## A target density among crystals that contain selenium

Which of 14 crystals that contain selenium has a density of 3.31 g/cm³, within 0.20 g/cm³? The density is calculated for one candidate at a time, with PET-OMAD-S in UPET. For all candidates, the mean atomic mass is known in advance. The values are as follows.

| candidate | mean atomic mass (u) |
|---|---|
| K2SeBr6 (Fm-3m) | 71 |
| LaGaSe3 (R-3c) | 89 |
| Zn2PbTe2Se (Imm2) | 112 |
| RhSe2 (Pa-3) | 87 |
| SrLi4Se2Br2 (P4/mmm) | 48 |
| Cd2SeS (R3m) | 84 |
| Zn2SeS (P6_3mc) | 60 |
| PdSe (rock salt) | 93 |
| NbCu3Se4 (I-42m) | 75 |
| Cs2YAsSe (P-6m2) | 102 |
| SnPb3Se2S2 (Cmmm) | 120 |
| HgPbTeSe (P3m1) | 154 |
| Tl2Bi2TeSe3 (Cm) | 149 |
| Zr3HfSi4Se2S2 (I4mm) | 66 |

For crystals that contain selenium, earlier results link a higher mean atomic mass with a higher density in most cases. The choice of the next candidate followed this rule.

1. The first calculation, for NbCu3Se4, gives 5.89 g/cm³.
2. This is too high. A crystal with a lower mean atomic mass is next. This is SrLi4Se2Br2, with a mean atomic mass of 48 u. It gives 3.20 g/cm³.

This crystal is the one sought. The search needed two runs in total.